### Locating the share of Ti replaced by Sr that yields a desired lattice parameter a for Ti (hcp)

We determine the share of Ti replaced by Sr at which Ti (hcp) attains a lattice parameter a of 2.9216 Å to within 0.0020 Å, using HSEsol in the unnamed plane-wave code. Runs can be carried out only at 0, 2.08, 3.12 and 5.56 %, with no intermediate settings.

At 0 %, the initial calculation yields 2.9029 Å. The first run used a setting at one end of the available range and gave a value below the target, so only settings on one side remain. The next run, at 3.12 %, gives 2.9308 Å. From a straight line through the last two runs, the target lies near 2.1 %. Running at the nearest setting, 2.08 %, yields 2.9224 Å. This value falls inside the tolerance, which concludes the search.